### ZrSnSe3S (single layer): finding the strain along the line at right angles to a shortest lattice vector under uniaxial stress that gives the wanted minimum direct gap

We want the minimum direct gap of ZrSnSe3S (single layer) to be 0.918 eV, give or take 0.006 eV. The setting we change is the strain along the line at right angles to a shortest lattice vector under uniaxial stress. Each run is an r2SCAN calculation in GPAW. Keep the available settings in mind. They are -1, 0, +1 and +2 %, and nothing in between.

First run: at +2 %, we get 0.953 eV.

Since the first setting was at the end of the list and gave a value that is too high, the remaining settings all lie on one side. We take +1 %. The result is 0.914 eV.

The search ends here, after two runs, since this result meets the target within the tolerance.